The share of Pb replaced by Cd at which the mean nearest-neighbour distance of Pb (fcc) reaches 3.110 Å, within 0.020 Å, is sought by calculations with PBEsol in VASP. Calculations can be carried out at 0, 25, 50, 75 and 100 % and at no other settings.

A value of 3.292 Å results from the initial run at 50 %. This is too high, and one run does not show which way to go, so a second run is made at 100 %. It gives 3.101 Å.

With this, 3.110 Å is reached within the tolerance, and no further setting is tried. Interpolation between the runs places exactly 3.110 Å at about 97.6 %.